To find where the lattice parameter a of HfTeSe (single layer) comes to 3.79 Å, within 0.01 Å, we vary the share of Se replaced by S and calculate each setting with PBE in GPAW. We can compute the crystal only at 0, 25, 50, 75 and 100 %.

Starting at 75 %, we get 3.81 Å. That is too high, and one run does not show which way to go, so we try 100 %. It gives 3.79 Å. That meets the target of 3.79 Å within the tolerance, so no further runs are needed.